Which of 11 crystals of space group P6/mmm has a maximum zone-centre phonon frequency without LO shift of 323.81 cm⁻¹, within 30.00 cm⁻¹? The maximum zone-centre phonon frequency without LO shift is calculated for one candidate at a time with PBE in the unnamed code.

Already available for all candidates is the mean atomic mass, listed here.

<table>
<tr><th>candidate</th><th>mean atomic mass (u)</th></tr>
<tr><td>CdCo6Ge6</td><td>69</td></tr>
<tr><td>NaHg2</td><td>141</td></tr>
<tr><td>Zr</td><td>91</td></tr>
<tr><td>WO3</td><td>58</td></tr>
<tr><td>HfB2</td><td>67</td></tr>
<tr><td>LiHgC12</td><td>25</td></tr>
<tr><td>Ta</td><td>181</td></tr>
<tr><td>Li3N</td><td>9</td></tr>
<tr><td>LaHg2</td><td>180</td></tr>
<tr><td>Ni6MoSi6</td><td>47</td></tr>
<tr><td>LiHgSi12</td><td>39</td></tr>
</table>

Among crystals of space group P6/mmm, a higher mean atomic mass has mostly gone with a lower maximum zone-centre phonon frequency without LO shift in earlier results, and the search uses this as a guide. First comes NaHg2, whose maximum zone-centre phonon frequency without LO shift comes out as 109.46 cm⁻¹. This is too low, so a crystal with a lower mean atomic mass comes next: Zr, whose mean atomic mass is 91 u. It gives 145.19 cm⁻¹. Too low. Moving to a lower mean atomic mass, the next choice is HfB2 (67 u), which yields 799.81 cm⁻¹. A straight line through the last two results puts the target at a mean atomic mass of about 84 u. Of the candidates left, CdCo6Ge6 comes nearest (69 u), and it gives 342.48 cm⁻¹. That is close enough to 323.81 cm⁻¹, so the search stops after four runs.